To find the biaxial strain in the (100) plane at which ZrTi3O8 (Cm) had a volume per atom of 12.629 Å³, within 0.020 Å³, a series of MACE-MPA-0+D3(BJ) calculations was run in MACE 0.3.16. Only the settings -3, -2, -1 and 0 % were available for the runs.

At 0 %, the first run gave 12.884 Å³.

Because stretching a crystal usually gives it more volume, and the value obtained so far was too high, the appropriate next setting was -2 %. It gave 12.632 Å³. This met the target within the tolerance, which concluded the search.